TiMo (Cmmm): mean nearest-neighbour distance against strain along [001] under uniaxial stress

At which strain along [001] under uniaxial stress does the mean nearest-neighbour distance of TiMo (Cmmm) reach 2.694 Å, to within 0.005 Å? Calculations with r2SCAN in VASP answer this. No setting other than -1.5, 0, +1.5 and +3 % can be run.

Starting at 0 %, the value comes out at 2.663 Å. So far the result is too low. It is known that stretching a crystal usually moves its atoms apart. The search therefore moves to +3 %, which gives 2.708 Å. On a linear estimate the target lies at about +2.1 %. The nearest setting that can be used is +1.5 %. It gives 2.685 Å. The results for +1.5 % and +3 % lie on either side of 2.694 Å. These are adjacent settings, so there is nothing left to try, and neither is within the tolerance. Of the two, +1.5 % comes closer with 2.685 Å. Interpolating linearly gives about +2.1 % for the target.